**Strain along [1-100] under uniaxial stress as a control on the volume per atom of SnSe2 (CdI2 type)**

The task was to find the strain along [1-100] under uniaxial stress that brought the volume per atom of SnSe2 (CdI2 type) to 26.47 Å³, within 0.01 Å³. Calculations were done with r2SCAN+D3(BJ) in the unnamed code. The available runs covered 0, +0.75, +1.5 and +2.25 % and no other settings.

The first run, at 0 %, gave 26.30 Å³. So far the value had been too low. As stretching a crystal usually gives it more volume, the search continued at +0.75 %, where the result was 26.39 Å³.

A straight line through the last two runs reached the target at about +1.42 %. The nearest available setting was +1.5 %, which gave 26.47 Å³. This met the target of 26.47 Å³ within the tolerance after three runs in total.